Selecting from crystals of three elements by effective electron mass

Which of 12 crystals of three elements has an effective electron mass of 0.379 mₑ, within 0.010 mₑ? We answer this by calculating the effective electron mass with rSCAN in Quantum ESPRESSO, one candidate after the other. The crystal structures were relaxed beforehand with r2SCAN, a different method from the one used for these values. Earlier calculations give the band gap of each candidate, listed in the table below.

```
candidate         structure  band gap (eV)
Y3CCl5                P-62m            1.3
Cs2PtC2               P-3m1            1.3
NaAgCl2               P-3m1            2.1
CaZn3O4                Amm2            1.7
Rb2PtI6               Fm-3m            0.7
KTaO3                   R-3            4.6
SrCaO2                 R-3m            3.9
B2PN                   P3m1            0.7
KZnF3      cubic perovskite            4.8
RbAgCl2               P-3m1            3.0
KTaO3      cubic perovskite            2.3
CsCdBr3    cubic perovskite            1.1
```

In earlier results for crystals of three elements, the effective electron mass has mostly been larger where the band gap is larger, so the band gap serves as a guide for picking candidates. The first candidate is KZnF3, and its effective electron mass comes out as 0.460 mₑ. Since the value is too high, we pick KTaO3 (R-3), whose band gap is smaller at 4.6 eV. The calculation gives 2.446 mₑ. The result for KTaO3 (R-3) moved away from the target, against the rule of thumb, so the band gap is not all that counts. The search goes on. Since the value is too high, we pick Rb2PtI6, whose band gap is smaller at 0.7 eV. The calculation gives 0.376 mₑ. The result for Rb2PtI6, 0.376 mₑ, lies within the tolerance, so we stop here. It took three runs to reach 0.379 mₑ.